**Search for a specified ionisation energy in films with (010) faces**

The aim is to find, among 11 films with (010) faces, one whose ionisation energy equals 6.50 eV within 0.08 eV. Candidates are calculated one at a time with SCAN, using VASP 6.6.1. The calculations start from structures previously relaxed with r2SCAN.

For each candidate, the band gap from earlier calculations is given below.

| candidate | crystal structure | film | band gap (eV) |
|---|---|---|---|
| TaNbO5(010) | P2_1/m | 9.6 Å | 2.42 |
| Si3Ge(010) | Pmc2_1 | 20.1 Å, H-capped | 0.79 |
| LiInSe2(010) | Pna2_1 | 12.6 Å | 2.24 |
| Cd2HgTe2S(010) | Imm2 | 4.5 Å | 1.59 |
| TiO2(010) | Pbcn | 5.6 Å | 3.04 |
| AlIn2AsP2(010) | Cm | 10.3 Å | 1.36 |
| SiSn(010) | Imm2 | 11.1 Å, H-capped | 0.93 |
| Sr3As4(010) | Fdd2 | 8.9 Å | 0.87 |
| In3SbAsP(010) | Cm | 6.5 Å | 0.61 |
| Ge2Sb2Te5(010) | Cm | 12.0 Å | 0.49 |
| CaCd2C3N6(010) | C2/m | 10.7 Å | 2.84 |

For films with (010) faces, earlier results indicate that the ionisation energy is mostly higher where the band gap is larger. This trend guides the search. The calculation begins with AlIn2AsP2(010) and yields 5.46 eV. Being below the target, the result calls for a larger band gap. The next candidate, LiInSe2(010) at 2.24 eV, gives 6.31 eV. A straight line through the two most recent results meets the target at a band gap near 2.44 eV. The nearest remaining candidate, TaNbO5(010) with 2.42 eV, gives 6.48 eV. With a result matching 6.50 eV, this crystal is the one sought, identified after three runs.